At which biaxial strain in the (0001) plane would the volume per atom of Ti2AlC (P6_3/mmc) come to 13.43 Å³, within 0.04 Å³? We answered this with PBEsol runs in VASP 6.6.1. Runs were possible only at -2, -1, 0, +1 and +2 %.

A first run at 0 % gave 13.62 Å³. -1 % came next and gave 13.41 Å³. It was chosen because the value had been too high and stretching a crystal usually gives it more volume. It was within the tolerance, so the search stopped there. An interpolation between the runs placed exactly 13.43 Å³ at about -0.90 %.